This section determines which biaxial strain in the (100) plane brings the strain normal to the plane of Ta2NbWMo2 (Cmm2) to 1.40 % within 0.10 %, using SevenNet-l3i5 in SevenNet 0.13.0. Calculations are available only at -1, -0.5, +0.5 and +1 %.

The search starts at +1 %, where the result is -1.32 %.
So far the value is too low. It is known that a crystal that is stretched in a plane usually gets thinner across it. The next run accordingly used +0.5 % and obtained -0.68 %.
From a linear estimate through the last two points, the target lies at about -1.12 %. The next run therefore uses -1 % and gives 1.43 %.
With this result inside the tolerance, the search is complete.